For AlFe3 (Fm-3m), the aim was to find the pressure at which the net spin moment per atom came to 1.44 μB, to within 0.01 μB. This was done by calculations with PBEsol, using GPAW 26.7.0. Only the settings 0, 2.5, 5 and 10 GPa were open to calculation.

A first run was made at 0 GPa. It gave 1.46 μB. The first run used the extreme setting at one end of the available range, and its value was already too high. Only settings on one side of it could therefore bring the value down, and the next run used 5 GPa, which gave 1.42 μB.

A linear estimate from the last two runs placed the target near 2.5 GPa. The run was made at the nearest available setting, 2.5 GPa, and gave 1.44 μB. It fell within the tolerance, so the search stopped at this point.